**The biaxial strain in the (0001) plane at which Ni3Pb2S2 (R-3m) reaches a target volume per atom**

For Ni3Pb2S2 (R-3m), we search for the biaxial strain in the (0001) plane at which the volume per atom equals 18.2 Å³ within 0.1 Å³. All runs use SCAN in VASP 6.6.1. Only -1.5, 0, +1.5 and +3 % are available as settings for the runs.

We start at +1.5 % and obtain 17.8 Å³. The current result is too low. We use the fact that stretching a crystal usually gives it more volume and choose +3 % as the next setting. This run gives 18.2 Å³. This matches the target 18.2 Å³ within the tolerance, so no further run is needed. The search uses two runs.